**Adjustment of biaxial strain in its plane to meet a film height specification for ZrCl (single layer)**

To find the biaxial strain in its plane that brings the film height of ZrCl (single layer) to 5.879 Å (within 0.005 Å), a series of r2SCAN calculations was run in VASP. Only the following settings can be checked: -0.8, 0, +0.8 and +1.6 %.

At 0 %, the starting point, the result is 5.842 Å. Since the value is too low and the direction is not yet known, a second run was made at +0.8 %. It gives 5.809 Å. From the last two points, a linear estimate places the target at about -0.90 %. The run at -0.8 %, the closest setting, returns 5.877 Å. Since this is within tolerance, the search ends after three runs.